## Tuning the volume per atom of Ti3Ag (Cu3Au type) by biaxial strain in the (001) plane

Goal: find the biaxial strain in the (001) plane at which the volume per atom of Ti3Ag (Cu3Au type) equals 17.01 Å³ to within 0.02 Å³. Method: PBE calculations in VASP 6.6.1. The available settings are -1, 0, +1 and +2 %. Values between them cannot be run.

We start at 0 %. The result is 17.14 Å³. At this point the result is too high. It is known that stretching a crystal usually gives it more volume. Applying this, the next setting is -1 %, and the run gives 17.02 Å³. The result meets the target of 17.01 Å³ within the tolerance. The search stops here.